**Search over share of Ge replaced by Si for a target band gap of ZnGeN2 (Pna2_1)**

At which share of Ge replaced by Si does ZnGeN2 (Pna2_1) reach a band gap of 2.4 eV, within 0.1 eV? This is determined by calculations with LDA in VASP 6.6.1. Calculations are available only at 0, 25, 50, 75 and 100 %.

The search starts at 0 %, which gives 2.0 eV. Result of the first run, at an extreme setting: too low. Settings on one side are therefore excluded, and 25 % is run next. It gives 2.5 eV. This is within the tolerance, and the search ends. An exact value of 2.4 eV corresponds, by interpolation, to about 20.0 %.